**Picking one of the crystals that contain aluminium by its Fermi velocity**

I was looking for one among 11 crystals that contain aluminium with a Fermi velocity of 3.314 ×10⁵ m/s, to within 0.080 ×10⁵ m/s. Each candidate was calculated in turn in VASP using BLYP. The structures were not relaxed in these runs, as that had already been done with PBEsol. I already had the mean atomic mass for all candidates:

| candidate | mean atomic mass (u) |
|---|---|
| AlMo3 (R-3m) | 79 |
| Al2RhRu (P4/mmm) | 64 |
| AlW3 (R-3m) | 145 |
| Ti2AlCu (P4/mmm) | 47 |
| Ti2AlCo (P4/mmm) | 45 |
| Ti2AlRh (P4/mmm) | 56 |
| Ti2AlRu (P4/mmm) | 56 |
| AlRe3 (R-3m) | 146 |
| AlAuTe2 (P3m1) | 120 |
| Nb3Al (R-3m) | 76 |
| Ta3Al (R-3m) | 142 |

In earlier results for crystals that contain aluminium, the Fermi velocity was mostly higher when the mean atomic mass was higher, which I used to pick the next candidate.

I started with Ti2AlCu, which gave 2.978 ×10⁵ m/s. The result fell short, so the next pick was Al2RhRu, which has a higher mean atomic mass (64 u). That gave 5.820 ×10⁵ m/s. That was too high, so I took a crystal with a lower mean atomic mass next: Ti2AlRh, with a mean atomic mass of 56 u. It gave 3.292 ×10⁵ m/s. Since that was close enough to 3.314 ×10⁵ m/s, this crystal was the one sought.